**Screening crystals of space group I4/mmm for a target maximum atomic spin moment**

To find which of 12 crystals of space group I4/mmm came to a maximum atomic spin moment of 0.9 μB, within 0.2 μB, candidates were calculated singly in VASP 6.6.1 with PBE+U. Earlier calculations had given the volume per atom for each candidate, listed in the table below.

```
candidate   volume per atom (Å³)
Ba2SrV2O6                  15.43
Ba3Mn2O7                   14.35
Sr5V2InO10                 14.53
K2La2V3O10                 13.33
Li2LaV2O7                  10.88
K2NaMnF6                   15.20
Ca3V2O5F2                  12.96
GdGa8Fe4                   14.94
Ba2LaMn2O7                 13.86
EuAl8Cu4                   15.76
BaLu2MnF10                 13.19
Sr2CaV2O7                  12.83
```

Among crystals of space group I4/mmm, a larger volume per atom had mostly gone with a larger maximum atomic spin moment in earlier results. The choice was guided by this. First, BaLu2MnF10 was taken, giving a maximum atomic spin moment of 4.7 μB. Since the value exceeded the target, the next candidate was Li2LaV2O7, with a smaller volume per atom of 10.88 Å³. Its result was 0.6 μB. The value lay below the target, so Sr2CaV2O7, with a larger volume per atom (12.83 Å³), followed. It gave 1.0 μB. The search ended here, since this was the crystal that had been sought.